Target lattice parameter b of PbZrO3 (Amm2): scan in pressure

At which pressure does PbZrO3 (Amm2) reach a lattice parameter b of 5.801 Å, within 0.002 Å? This is determined by calculations with LDA in VASP. Calculations are available only at 0, 1.5, 3 and 6 GPa.

A first calculation at 0 GPa gives 5.825 Å.

The current value is too high. Since pressure usually shortens the lattice parameters, the next setting is 1.5 GPa, which gives 5.812 Å.

From the last two points, a straight line predicts the target at about 2.8 GPa. Running at 3 GPa, the nearest available value, gives 5.800 Å.

With 5.800 Å at 3 GPa, the target of 5.801 Å is met after three runs.